**Tuning the minimum direct gap of LiHO (P4/nmm) by biaxial strain in the (001) plane**

Question: at which biaxial strain in the (001) plane does the minimum direct gap of LiHO (P4/nmm) reach 4.160 eV, within 0.008 eV? Calculations with LDA in Quantum ESPRESSO are used to answer it. Only the following settings can be checked: -2, -1, 0, +1 and +2 %.

Run 1 was made at −1 % and gave 4.283 eV. That is too high, and one run does not show which way to go. A second run at +1 % gives 4.184 eV.

Since the last step moved toward the target without reaching it, the next run is at +2 %. Result: 4.143 eV. The search ends without a match. The target of 4.160 eV lies between the results for +1 % and +2 %, two neighbouring settings, but neither is within tolerance. The closest is +2 %, with 4.143 eV. A straight line between the two results reaches the target at about +1.6 %.